The target is a band gap of 4.77 eV, within 0.10 eV, among 10 films that contain aluminium. Calculations with LDA in VASP 6.6.1 were done for one candidate at a time.

Values of the mean nearest-neighbour distance from earlier calculations are available for all the candidates and are listed in the table.

```
candidate        crystal structure                     film  mean nearest-neighbour distance (Å)
AlGaO3(100)                   C2/m                    5.8 Å                                1.825
AlCu3Sn2(10-10)                  –  11 Å, Al at the surface                                2.497
AlRu(001)                    P2_13                    9.5 Å                                2.464
Al4CuRh(100)                  I422                    8.9 Å                                2.453
Al2AsP(11-20)                  R3m                    9.9 Å                                2.356
GaAlSb2(11-20)                 R3m                    4.3 Å                                2.592
Al2O3(0001)                   R-3c                   12.9 Å                                1.805
Al3CoAu(11-20)                P3m1                    6.1 Å                                2.422
AlInSbP(11-20)                 R3m                    4.2 Å                                2.438
Al2Cu(100)                  I4/mcm                    8.9 Å                                2.444
```

Previous results indicate that, for films that contain aluminium, those with a larger mean nearest-neighbour distance tend to have a smaller band gap. I used this to select the candidates. The calculation for AlRu(001), the first candidate, gives 0.00 eV. The value is below the target, so the next candidate has a smaller mean nearest-neighbour distance. This is AlGaO3(100) (1.825 Å), which gives 3.20 eV. The result falls short of the target, so Al2O3(0001) was chosen for its smaller mean nearest-neighbour distance (1.805 Å). It gives 4.83 eV. Since this is within the tolerance, the search ended here with the crystal that was being looked for, having needed three runs.